Finding the biaxial strain in the (001) plane that gives Si11Ge5 (Pm) the wanted band gap

My target is a band gap of 0.487 eV for Si11Ge5 (Pm), with a tolerance of 0.007 eV. I vary the biaxial strain in the (001) plane and calculate each setting with PBE in CP2K 2026.2. I can only run calculations at the following settings: -1, -0.5, 0, +0.5 and +1 %.

I started at 0 %, which gives 0.457 eV. The value is too low so far. With only one point the direction is unknown, so next I calculated at -1 % and got 0.381 eV. On a linear estimate through the last two runs, the target lies at about +0.39 %. I used +0.5 %, the nearest available, and obtained 0.488 eV. With that, the target of 0.487 eV is met within the tolerance, after three runs in total.

For reference, here are the runs from this report in the order in which I carried them out.

| strain (%) | band gap (eV) |
|---|---|
| 0 | 0.457 |
| -1 | 0.381 |
| 0.5 | 0.488 |